### Which of the crystals of four elements has the wanted formation energy

Using PBEsol in the unnamed code, candidates among 14 crystals of four elements are calculated one by one until one has a formation energy within 0.1000 eV/atom of -2.8564 eV/atom. The table gives the known mean atomic mass of the candidates:

| candidate | structure | mean atomic mass (u) |
|---|---|---|
| SrSc2TiO6 | R32 | 32.14 |
| TiZn2SnO6 | R3 | 39.33 |
| Ba2Cu3As2O2 | I4/mmm | 71.90 |
| Zn2GePbP4 | I-4 | 66.81 |
| SiGeSn6O16 | Immm | 44.54 |
| CoNiRuGe6 | C2/c | 72.72 |
| AlGaIn2P4 | Cm | 56.28 |
| ZnAu2Sn2Pb | R3m | 150.66 |
| Ti3Cr3Al2C4 | P-3m1 | 33.47 |
| AlFe6PN2 | I-42m | 42.10 |
| Y2TaNbO8 | C2 | 48.30 |
| HfTiGe2O8 | I-4 | 41.63 |
| TaAlNiRu | P4mm | 91.92 |
| Zr2Hf2TiO10 | R-3m | 49.82 |

Earlier results for crystals of four elements show that those with a higher mean atomic mass mostly have a higher formation energy. This guides the choice of the next candidate.

Candidate one, ZnAu2Sn2Pb, has a formation energy of -0.1232 eV/atom.

The result lies above the target, so TaAlNiRu, whose mean atomic mass is lower at 91.92 u, is tried. It gives -0.4512 eV/atom.

Too high. Next is Ti3Cr3Al2C4, chosen for its lower mean atomic mass of 33.47 u, and it gives -0.5041 eV/atom.

To bring the value down, SrSc2TiO6 is taken next, since its mean atomic mass is lower (32.14 u). The result is -3.1626 eV/atom.

Based on the results so far and the search rule, the mean atomic mass of the wanted crystal should lie between 32.14 u and 33.47 u. None of the untried candidates has a value there, so the search stops without a result. The closest value, -3.1626 eV/atom, belongs to SrSc2TiO6.